GeSnSeS (Pm) and the biaxial strain in the (001) plane needed for a target band gap

At which biaxial strain in the (001) plane does the band gap of GeSnSeS (Pm) reach 0.782 eV, within 0.003 eV? Calculations with PBEsol in GPAW 26.7.0 answer this. The atomic positions and cell shapes are relaxed beforehand with rev-vdW-DF2. Only the settings -2, -1, 0, +1 and +2 % are available for calculation.

The first run, at 0 %, gives 0.697 eV. That is too low, and one run does not show which way to go, so we try +1 %. It gives 0.777 eV. Still short of the target, we push on to +2 %, which returns 0.784 eV. That is within the tolerance, so the search stops here. Between the runs, an interpolation puts the exact target of 0.782 eV at about +1.71 %.